The target is a change in volume per atom of 1.17 %, within 0.08 %. There are 14 tantalum-doped crystals that contain oxygen to choose from. Each is calculated in turn with PBEsol in VASP 6.6.1. Earlier calculations give the distance to the site's neighbours of each candidate. The table lists these values.

| candidate | crystal structure | defect | mean distance to neighbours (Å) |
|---|---|---|---|
| SiGeO4 | Cmmm | Ta-doped, cell of 24 atoms | 1.987 |
| SrTiO3 | I4/mcm | Ta-doped, cell of 40 atoms | 1.972 |
| Ba2Zr7O16 | R-3 | Ta-doped, cell of 25 atoms | 2.016 |
| MgZnSnO4 | Imma | Ta-doped, cell of 28 atoms | 1.871 |
| Zr3HfO8 | I-42m | Ta-doped, cell of 48 atoms | 1.992 |
| HfSnO4 | Pmn2_1 | Ta-doped, cell of 24 atoms | 2.014 |
| Mn3WO6 | R-3 | Ta-doped, cell of 40 atoms | 1.995 |
| Li2IrReO6 | R3 | Ta-doped, cell of 40 atoms | 1.969 |
| HfTiO4 | P2_12_12 | Ta-doped, cell of 24 atoms | 1.991 |
| ReO3 | P6_322 | Ta-doped, +1.5% biaxial strain in the (0001) plane, cell of 24 atoms | 1.970 |
| SnSO | P2_13 | Ta-doped, cell of 24 atoms | 1.944 |
| Hf2GeSnO8 | Immm | Ta-doped, cell of 36 atoms | 2.007 |
| KSrNbPO6 | F-43m | Ta-doped, cell of 40 atoms | 2.018 |
| Ba2TiRuO6 | Fm-3m | Ta-doped, cell of 40 atoms | 1.987 |

Among tantalum-doped crystals that contain oxygen, a larger distance to the site's neighbours mostly goes with a smaller change in volume per atom. This follows from earlier results and guides the search. The first candidate is Ta-doped Li2IrReO6. Its change in volume per atom comes out at 0.93 %. The value falls short of the target. Ta-doped SnSO, whose distance to the site's neighbours is smaller at 1.944 Å, is calculated next. It gives 1.11 %. This matches the target of 1.17 %. The search stops with this crystal.